# Looking for the biaxial strain in the (100) plane that gives Ba2TiSnO6 (P4/mmm) the wanted volume per atom

Goal for Ba2TiSnO6 (P4/mmm): find the biaxial strain in the (100) plane at which its volume per atom reaches 13.14 Å³, within 0.02 Å³. We calculate this with r2SCAN in the unnamed code. The available settings are limited to -2.4, -1.6, -0.8 and 0 %, and the answer must be sought among these.

At −2.4 % the first run comes out at 13.02 Å³.

−0.8 % is the next setting to try, since the current value is too low and stretching a crystal usually gives it more volume. It comes out at 13.29 Å³.

From a straight line through the two latest results, the target should be near −1.69 %. At −1.6 %, the closest option, the result is 13.15 Å³.

This falls within the tolerance of the target, and the search ends after three runs.